Screening films with (110) faces for a target surface energy

Which of the 12 films with (110) faces reaches a surface energy of 0.92 J/m², within 0.03 J/m²? We answer this by calculating candidates one at a time with Stillinger-Weber in LAMMPS 22 Jul 2025. We start from the mean nearest-neighbour distance of each candidate, which earlier calculations provide:

| candidate | crystal structure | film | mean nearest-neighbour distance (Å) |
|---|---|---|---|
| HgS(110) | zinc blende | 12.5 Å | 2.54 |
| CdS(110) | zinc blende | 12.4 Å | 2.53 |
| HgZnTe2(110) | I-42d | 13.4 Å | 2.68 |
| Cd2SeS(110) | I-42d | 8.4 Å | 2.55 |
| CdSe(110) | zinc blende | 10.9 Å | 2.62 |
| CdTe(110) | zinc blende | 7.0 Å | 2.82 |
| GaN(110) | zinc blende | 9.5 Å | 1.95 |
| CdZnS2(110) | I-42d | 7.9 Å | 2.40 |
| HgSe(110) | zinc blende | 6.6 Å | 2.63 |
| ZnTe(110) | zinc blende | 10.7 Å | 2.64 |
| ZnS(110) | zinc blende | 11.4 Å | 2.34 |
| Zn2CdS3(110) | Cmc2_1 | 11.7 Å | 2.38 |

Within films with (110) faces, earlier results link a larger mean nearest-neighbour distance to a lower surface energy in most cases. This relation shapes the choice of candidates. For the first candidate, Zn2CdS3(110), the result is 1.06 J/m². The result is above the target, which points to a crystal with a larger mean nearest-neighbour distance. Next is CdZnS2(110) (2.40 Å), giving 1.03 J/m². Since the value is too high, we picked CdS(110), which has a larger mean nearest-neighbour distance of 2.53 Å. The result is 0.92 J/m². This crystal is the one we were looking for, so the search stops here.